# Searching sheets that contain tellurium for a target electron affinity

We search 8 sheets that contain tellurium for an electron affinity of 4.5 eV, with a tolerance of 0.1 eV. Candidates are calculated one by one using PBE in Quantum ESPRESSO 7.5. Before the calculations, each structure was relaxed using PBE+D3(BJ).

For each candidate the band gap is already known from previous calculations, as shown below.

| candidate | form | band gap (eV) |
|---|---|---|
| Bi2Te3 | 2 layers | 0.562 |
| ZrTeSe | 3 layers | 0.251 |
| BiSbTeSe2 | 3 layers | 0.485 |
| BiSbTe3 | single layer | 0.870 |
| MnBi2Te2Se2 | 2 layers | 0.472 |
| Hf3Te2SeS3 | single layer | 0.157 |
| Bi2TeSe2 | single layer | 1.183 |
| Sc2Te3 | 3 layers | 0.258 |

Earlier results for sheets that contain tellurium show that those with a larger band gap mostly have a smaller electron affinity. This guides the choice of the next candidate.

1. We start with Sc2Te3 and obtain an electron affinity of 4.9 eV.
2. We need a lower value and therefore a larger band gap. The next candidate, Bi2Te3 (0.562 eV), yields 4.4 eV.

The result matches the target of 4.5 eV, so this is the crystal sought. The search ends after two runs.